This section looks for the share of N replaced by P at which AlB2N3 (I-4m2) has a lattice parameter c of 11.71 Å. A deviation of 0.20 Å is allowed. The calculations use MACE-MPA-0 in MACE 0.3.16. Results can be computed for 0, 16.7, 50, 83.3 and 100 %, but not for any other setting.

A first run is made at 100 %. It gives 15.37 Å. A value above the target at the end of the range leaves only one direction open. The run with 50 % comes next and gives 14.60 Å. The last step went the right way but not far enough. The next run is therefore at 16.7 %, further on. It gives 12.25 Å. The last step was in the right direction. More of the same change is needed. The run at 0 % gives 11.85 Å. This value is close enough to 11.71 Å. No further runs are needed.